### Crystals that contain scandium screened by formation energy

Goal: a formation energy of −0.2839 eV/atom, with a tolerance of 0.0600 eV/atom. Candidates: 15 crystals that contain scandium. Method: PET-OMat-S in UPET 0.3.1, one crystal per run. Known from earlier calculations, the volume per atom values of the candidates are as follows.

```
candidate   structure  volume per atom (Å³)
ErScGaAu        F-43m                21.258
YScGa2N4           Pm                13.947
Y2ScAlN4         R-3m                12.335
Y2Sc2InN5        R-3m                13.085
ScCr2        P6_3/mmc                14.858
ScCd3Ag4        Im-3m                19.844
Sc2GaN3        Cmc2_1                12.972
Y3Sc4InN8          Pm                12.952
Y2ScInN4         R-3m                13.480
Y3Sc3InN7         R3m                13.093
ScCu        CsCl type                17.172
Sc2ZnPb        P4/mmm                21.686
ScV2N2Cl        P-6m2                12.594
Sc2Ga2InN5        R3m                11.134
ScFeRh           Imma                15.504
```

The choice rests on earlier results for crystals that contain scandium. There, the formation energy is mostly higher where the volume per atom is larger.

Sc2GaN3 comes first, with a formation energy of −1.3070 eV/atom.

Too low. A crystal with a larger volume per atom comes next: ScCd3Ag4, at 19.844 Å³. It gives −0.0669 eV/atom.

Too high. A crystal with a smaller volume per atom comes next: ScCu, at 17.172 Å³. It gives −0.2749 eV/atom.

Done in three runs: this crystal is the one that was looked for.